The task is to find the thickness of a film with (10-10) faces at which the electron affinity of CdTe (wurtzite) reaches 3.4 eV, to within 0.1 eV. Calculations with WC in GPAW are used to answer it. Structural relaxation was carried out separately, with PBEsol, prior to these calculations. The settings that can be calculated are 4, 7.9, 11.9 and 15.8 Å. Values in between cannot be run.

A first calculation at 11.9 Å yields 4.0 eV. That is too high. To establish the direction, a second run at 7.9 Å was made, giving 3.9 eV.

That was in the right direction but short of the target. Going further, to 4 Å, gives 3.4 eV. That is close enough to the target, and the search stops at this point.